Which pressure gives HgCdTe2 (P-4m2) a change in volume per atom of -4.3 %, within 0.3 %? Runs with PBEsol in VASP settle this. Only 1, 2, 3 and 4 GPa may be used as settings for the runs.

Starting at 3 GPa, the calculation gives -6.0 %. Since the result falls short of the target and one run gives no direction, we next try 2 GPa and obtain -4.2 %. This is within the tolerance of the target, so the search ends here.